Calculations with PBEsol in VASP 6.6.1 are used to find the pressure at which ZrO2 (fluorite) has a lattice parameter a of 5.0529 Å. A deviation of up to 0.0020 Å is accepted. The available settings are 0, 2, 4 and 6 GPa, and no others can be run.

The first run, at 0 GPa, gives 5.0669 Å. The current result is too high, and pressure usually shortens the lattice parameters. The search therefore continues with 2 GPa, which gives 5.0539 Å. This is within the tolerance. The search is complete.